Calculations with PET-MAD-S 1.6 in UPET are performed on one candidate at a time to find which of 10 crystals of space group Fddd has a volume per atom of 16.874 Å³, within 0.600 Å³. Known values of the mean atomic mass for the candidates are collected in the following table.

```
candidate   mean atomic mass (u)
LaHO                       51.97
K2Au2GeSe4                 95.63
NbSn2                     110.11
HfSi2                      78.22
ZrSi2                      49.13
K2TaAgS4                   61.91
TiSi2                      34.68
K2NbAgS4                   50.90
TiGe2                      64.38
VSi2                       35.70
```

Earlier results indicate that, within crystals of space group Fddd, the volume per atom mostly rises with the mean atomic mass: those with a higher mean atomic mass have a larger volume per atom. The search was directed on this basis.

1. The search is begun with NbSn2, giving 22.440 Å³.
2. The result lies above the target. Accordingly, K2Au2GeSe4, whose mean atomic mass of 95.63 u is lower, is calculated next and gives 28.518 Å³.
3. Against the expected trend, K2Au2GeSe4 gives a value further from the target. Evidently the mean atomic mass is not the sole factor, and further candidates are examined. To lower the result, a crystal with a lower mean atomic mass is selected: ZrSi2 (49.13 u). Its calculation yields 16.659 Å³.

This crystal meets the target within the tolerance and is thus the one being looked for.